## Finding the biaxial strain in the (0001) plane that gives Sc3Al2N5 (R-3m) the wanted density

For Sc3Al2N5 (R-3m), the task is to tune the biaxial strain in the (0001) plane until the density is 4.36 g/cm³ to within 0.02 g/cm³. The calculations were done with PBEsol in Quantum ESPRESSO 7.5. Only -4.5, -3, -1.5 and 0 % are available as settings for the runs, so intermediate values can't be checked directly.

At 0 %, the first calculation comes out at 4.29 g/cm³.
The value so far is too low. Since stretching a crystal usually lowers its density, the next setting to try is −1.5 %, which gave 4.40 g/cm³.
No setting hits the target here. −1.5 % and 0 % are neighbours, and 4.36 g/cm³ lies between their results, but neither lands within the tolerance. The closest is −1.5 %, with 4.40 g/cm³. A straight line between the two results reaches 4.36 g/cm³ at about −1.0 %.